Which of 12 crystals that contain beryllium has a volume per atom of 6.75 Å³, within 0.70 Å³? To answer this, the candidates are calculated one at a time with SevenNet-l3i5 in SevenNet 0.13.0. The table lists each candidate with its mean atomic mass, which is already known.

| candidate | structure | mean atomic mass (u) |
|---|---|---|
| BeCdTeSe | Amm2 | 82 |
| BeBr2 | P3_121 | 56 |
| BeAu4O6 | R-3m | 81 |
| MgBeSi2As4 | I-4 | 49 |
| Mn3BeSe4 | P-43m | 61 |
| ZnBeO2 | I-42d | 27 |
| BeSO4 | I-4 | 18 |
| Be2C | antifluorite | 10 |
| KBe2BBr2O3 | R32 | 31 |
| BeTe | zinc blende | 68 |
| Be3CdTe4 | P-43m | 81 |
| BeSiAs2 | I-42d | 47 |

Earlier results for crystals that contain beryllium show that those with a higher mean atomic mass mostly have a larger volume per atom. This guides the choice.

1. Mn3BeSe4 is the first candidate. Its volume per atom is 23.90 Å³.
2. Since this is too high, Be2C is chosen next. Its mean atomic mass, 10 u, is lower. It gives 6.75 Å³.

The value is close enough to 6.75 Å³. This crystal is therefore the answer.